Search among crystals of space group I-4 for a given shear modulus

I searched 12 crystals of space group I-4 for a shear modulus of 23 GPa within 2 GPa. The shear modulus of each candidate was computed individually with LDA in GPAW. I list below the volume per atom of the candidates, as known from earlier calculations.

```
candidate    volume per atom (Å³)
Zn2SiGeP4                  18.729
ZnGaInSe4                  23.925
HgAl2Se4                   24.420
GaCu2BSe4                  18.479
Mg2SiPbP4                  22.776
Li2AlGaTe4                 28.365
AlInCdSe4                  25.352
Mg2SiSnN4                  11.869
MgZnCdHgTe4                31.013
Li2GaInTe4                 29.661
Al2CuAgS4                  18.821
ZnAl2Se4                   22.748
```

Earlier results for crystals of space group I-4 show that those with a larger volume per atom mostly have a lower shear modulus, and I used this to guide the choice.

I began with Zn2SiGeP4, which gave 56 GPa.

This is too high, so I turned to a crystal with a larger volume per atom: Li2AlGaTe4, whose volume per atom is 28.365 Å³. It gave 13 GPa.

From the last two results, a linear estimate pointed to a volume per atom of about 26.124 Å³. Among the remaining candidates, AlInCdSe4 was closest, with 25.352 Å³, and its result was 20 GPa.

A straight line through the last two results put the target at a volume per atom of about 24.061 Å³. Of the remaining candidates, ZnGaInSe4 came nearest (23.925 Å³) and gave 24 GPa.

That places the crystal within the tolerance, and the search among the candidates ended there.